SrCaTi2O6 (P4/mmm): pressure required for a given volume per atom

The aim was to find the pressure at which the volume per atom of SrCaTi2O6 (P4/mmm) reached 11.79 Å³, within 0.02 Å³. This was determined by calculations with PBE in Quantum ESPRESSO. Calculations could be carried out only at 0, 2.5, 5 and 7.5 GPa.

The first run, at 0 GPa, gave 11.96 Å³. The value so far was too high. Since pressure lowers the volume per atom, the next run used 2.5 GPa, which gave 11.80 Å³. This was within the tolerance, and the search ended.